**On the biaxial strain in the (001) plane required for a prescribed in-plane stress of Ti3NbO8 (C2/m)**

The target is an in-plane stress of -3.21 GPa for Ti3NbO8 (C2/m), within 0.70 GPa. The corresponding biaxial strain in the (001) plane is located by a sequence of PET-OMat-S calculations in UPET. The set of settings at which runs are possible is limited to -2.4, -1.2, +1.2 and +2.4 %.

The first run, at -2.4 %, gives -7.08 GPa. The current value is too low. It is known that more stretching needs more tensile stress. The search therefore moves to +1.2 %, which yields 3.27 GPa. A linear estimate from the last two runs gives about -1.1 %. Since -1.2 % is the nearest available setting, it is used next, yielding -3.59 GPa. This value meets the target of -3.21 GPa within the tolerance, and no further run is needed.